Which of the crystals of two elements has the wanted volume per atom

Which of 10 crystals of two elements has a volume per atom of 29.24 Å³, within 0.80 Å³? The volume per atom is calculated for one candidate at a time, with PBE+D3 in VASP.

For each candidate, the known mean atomic mass is shown in the table.

| candidate | mean atomic mass (u) |
|---|---|
| InSe (R3m) | 96.90 |
| Ga3Te4 (Fd-3m) | 102.80 |
| CdCu (P4mm) | 87.98 |
| LiBi (P4/mmm) | 107.96 |
| NaPb (P4/mmm) | 115.09 |
| AgF (rock salt) | 63.43 |
| AlN (WC type) | 20.49 |
| SiC (zinc blende) | 20.05 |
| GaAs (rock salt) | 72.32 |
| In3Te4 (Fd-3m) | 122.12 |

For crystals of two elements, earlier results link the mean atomic mass and the volume per atom. A higher mean atomic mass mostly means a larger volume per atom. The choice of candidates follows this rule.

The search begins with SiC. Its volume per atom is 10.40 Å³. This is under the target. Next is InSe, with a higher mean atomic mass of 96.90 u. The result is 29.98 Å³. This crystal is the one we looked for. The search ends here.